The target is a volume per atom of 19.71 Å³ for LiCl (wurtzite), with a tolerance of 0.10 Å³. The setting varied is pressure. Each run is a PBE calculation in GPAW. The settings that can be computed are 0, 1, 2, 3 and 4 GPa.

The first run, at 3 GPa, gives 19.12 Å³.

So far the result is too low. Since pressure lowers the volume per atom, the search moves to 2 GPa. The value there is 19.67 Å³.

That is within the allowed distance from 19.71 Å³. The search is complete.